For Pb2SeS (P4/mmm), the biaxial strain in the (001) plane that gives a minimum direct gap of 0.44 eV within 0.01 eV is determined with PBEsol, using GPAW with local orbitals. Before these calculations, the structures were relaxed with PBE. Runs are restricted to -1.2, 0, +1.2 and +2.4 %.

The first run, at 0 %, gives 0.33 eV. The value falls short of the target. Since the direction is not known from a single run, a second run is made at +1.2 %, giving 0.41 eV. As the last step fell short, the search continues in the same direction at +2.4 %, where 0.46 eV is found. Between the adjacent settings +1.2 % and +2.4 % the result passes 0.44 eV, but neither run is within the tolerance. The search therefore ends with no setting found. 0.46 eV, for +2.4 %, is the closest value, and a straight line between the two results reaches 0.44 eV at about +1.9 %.